Calculations with r2SCAN in VASP were used to establish the strain along [1-100] under uniaxial stress at which Zn8Se3S5 (P3m1) attained a uniaxial stress of 1.7 GPa, with a tolerance of 0.2 GPa. The grid of settings comprised -2, -1, +1 and +2 % only.

The initial setting was +1 %, giving 0.9 GPa. The value obtained so far was too low. Since more stretching needs more tensile stress, the next run used +2 %, which gave 1.8 GPa. With this result inside the tolerance, the search ended. Interpolation between the runs placed exactly 1.7 GPa at about +1.89 %.